The goal is a volume per atom of 12.486 Å³, within 0.300 Å³, among 13 crystals that contain nitrogen. Each candidate is calculated in turn, using LDA in CP2K 2026.2. The candidates and their known mean atomic masses are as follows.

| candidate | mean atomic mass (u) |
|---|---|
| B2PN (Cm) | 17 |
| ZnCN2 (I-42d) | 26 |
| GaB5N6 (P-62m) | 17 |
| Y6ScAlN8 (C2/m) | 45 |
| Ca3PN (Pm-3m) | 33 |
| Y2GaInN4 (Pm) | 52 |
| VInN2Cl2 (Cm) | 44 |
| GaAlN2 (Pm) | 31 |
| AlP3N4 (Pmm2) | 22 |
| ScAlBN3 (P3m1) | 21 |
| GaB2SbN4 (Amm2) | 34 |
| InAlN2 (Cm) | 42 |
| Si3Ge3N8 (C2) | 30 |

Among crystals that contain nitrogen, a higher mean atomic mass has mostly gone with a larger volume per atom in earlier results, and the search uses this as a guide. The first candidate is ScAlBN3, with a volume per atom of 9.851 Å³. The value lies below the target. Next is Si3Ge3N8, whose mean atomic mass of 30 u is higher, and it gives 10.131 Å³. Since the result falls short, the next pick has a higher mean atomic mass: GaB2SbN4 at 34 u, yielding 9.686 Å³. Contrary to the rule of thumb, GaB2SbN4 moved further from the target. Mean atomic mass alone does not decide the outcome, and we carry on. Since the result falls short, the next pick has a higher mean atomic mass: InAlN2 at 42 u, yielding 12.453 Å³. Here the search ends, since this is the crystal that was looked for.